Screening crystals of space group P-4m2 by minimum direct gap

Which of 11 crystals of space group P-4m2 reaches a minimum direct gap of 3.083 eV, within 0.100 eV, is settled by calculation. With RPBE in VASP, the candidates are treated one at a time.

The following table gives, for each candidate, the volume per atom obtained in earlier calculations.

```json
[
  {"candidate": "LuTaO4", "volume per atom (Å³)": 11.60},
  {"candidate": "ScZnAlC2", "volume per atom (Å³)": 13.94},
  {"candidate": "LaTaO4", "volume per atom (Å³)": 13.15},
  {"candidate": "SiC3", "volume per atom (Å³)": 8.20},
  {"candidate": "B2PN", "volume per atom (Å³)": 8.92},
  {"candidate": "AlInAs2", "volume per atom (Å³)": 27.06},
  {"candidate": "YTaO4", "volume per atom (Å³)": 12.01},
  {"candidate": "ScTaO4", "volume per atom (Å³)": 11.15},
  {"candidate": "AlBN2", "volume per atom (Å³)": 8.33},
  {"candidate": "Al2GaInSb4", "volume per atom (Å³)": 32.57},
  {"candidate": "ZrHfO4", "volume per atom (Å³)": 11.72}
]
```

Among crystals of space group P-4m2, a larger volume per atom has mostly gone together with a smaller minimum direct gap in earlier results, and the search makes use of this.

First we calculate Al2GaInSb4, which gives 0.198 eV.

This is too low, so the next candidate should have a smaller volume per atom: LaTaO4, with a volume per atom of 13.15 Å³. It gives 2.756 eV.

By a linear estimate the target should lie at a volume per atom of about 10.67 Å³. No remaining candidate is closer than ScTaO4, at 11.15 Å³, and its result is 2.863 eV.

Since the value is too low, the next candidate is AlBN2, with a smaller volume per atom of 8.33 Å³. Its result is 3.088 eV.

Its result lies within the tolerance of the target, so this is the crystal sought, found after four runs.